The task is to find which of 14 crystals of space group Cm has a minimum direct gap of 2.712 eV, within 0.090 eV. The minimum direct gap is calculated for one candidate at a time, with PBEsol in CP2K. Earlier calculations provide the mean nearest-neighbour distance for each of the candidates, which we collect in the table below.

| candidate | mean nearest-neighbour distance (Å) |
|---|---|
| Ta3SbN4O4 | 1.940 |
| TaNb2VO10 | 1.859 |
| LaY2Al3O9 | 1.911 |
| RbPTeH2O3 | 1.588 |
| ZrSn2Pb3O9 | 2.130 |
| Al3Ga2InP6 | 2.381 |
| Al3Ga2InSb6 | 2.688 |
| Al3Ga2InN6 | 1.926 |
| SbAsTe2S | 2.758 |
| Al3Ga2InAs6 | 2.486 |
| KYCd2Cl8 | 2.602 |
| Zn2PbTe2Se | 2.641 |
| Cd3HgS4 | 2.537 |
| AlGaIn2S5O | 2.278 |

For crystals of space group Cm, earlier results indicate that the mean nearest-neighbour distance and the minimum direct gap mostly move in opposite directions, with a larger mean nearest-neighbour distance going with a smaller minimum direct gap. We let this guide the search.

Beginning with Cd3HgS4, we find a minimum direct gap of 0.560 eV.

Since the result is below the target, we turn to a crystal with a smaller mean nearest-neighbour distance, namely RbPTeH2O3 (1.588 Å). It gives 2.707 eV.

This is the crystal we were looking for, so the search ends here after two runs.